At which strain along [111] under uniaxial stress does the density of GaAs (zinc blende) come to 5.020 g/cm³, within 0.005 g/cm³? We answer this with vdW-DF-cx runs in SIESTA 5.4.2. We can run the calculations only at -1, 0, +1 and +2 %.

Starting point 0 %. Result: 5.086 g/cm³. The current value is too high. Because stretching a crystal usually lowers its density, the search continues with +2 % and gets 5.023 g/cm³. That is within the tolerance. The search takes two runs in total.